At which pressure does the mean nearest-neighbour distance of Pd4SiGe (P-6m2) reach 2.54 Å, within 0.01 Å? We answer this with PBEsol calculations in VASP 6.6.1. Runs are restricted to 0, 3, 6 and 9 GPa, and no other settings can be requested.

A first run at 9 GPa yields 2.50 Å. The current result is too low, and pressure usually brings the atoms closer together. The search therefore moves to 6 GPa and obtains 2.51 Å.

Not far enough yet. Going further, to 3 GPa, gives 2.52 Å. The direction was right, the step too short. At 0 GPa, further on, the result is 2.54 Å. This matches the target of 2.54 Å within tolerance. The search stops after four runs.